Choice of biaxial strain in the (11-20) plane for a required maximum zone-centre phonon frequency without LO shift in MoSe2 (P6_3/mmc)

The maximum zone-centre phonon frequency without LO shift of MoSe2 (P6_3/mmc) depends on the biaxial strain in the (11-20) plane. Target: 356.81 cm⁻¹, tolerance 0.50 cm⁻¹. Each run is an r2SCAN+D3(BJ) calculation in the unnamed plane-wave code. Runs are possible at -3, -1.5, 0, +1.5 and +3 % only.

Run 1 at -3 % gives 362.11 cm⁻¹. The first run used a setting at the end of the range. Its result was too high. Only settings on one side remain. The next run uses -1.5 %. It gives 359.28 cm⁻¹. By a straight line through the last two results, the target lies at about -0.2 %. Closest setting: 0 %. It gives 356.53 cm⁻¹. This is within the tolerance. The search ends after three runs.